This section describes a search for the strain along [11-20] under uniaxial stress that brings the band gap of HfSe2 (CdI2 type) to 0.41 eV, within 0.01 eV. All runs use LDA in Quantum ESPRESSO 7.5. The crystal structures used in these calculations had previously been relaxed with r2SCAN+D3(BJ). The set of admissible settings is restricted to -1.5, -1, -0.5 and 0 %.

The search begins at -1.5 %, where the result is 0.23 eV. With the first run placed at the limit of the range and its value below the target, the choice of direction is fixed. The workflow proceeds to -1 %, for which the result is 0.29 eV.

A straight line through the last two runs reaches the target at about 0.00 %. The nearest available setting is 0 %, which gives 0.41 eV. This is sufficiently close to 0.41 eV, and the search concludes at this point.

A complete record of the runs described above, in the order of execution, is given below.

| strain (%) | band gap (eV) |
|---|---|
| -1.5 | 0.23 |
| -1 | 0.29 |
| 0 | 0.41 |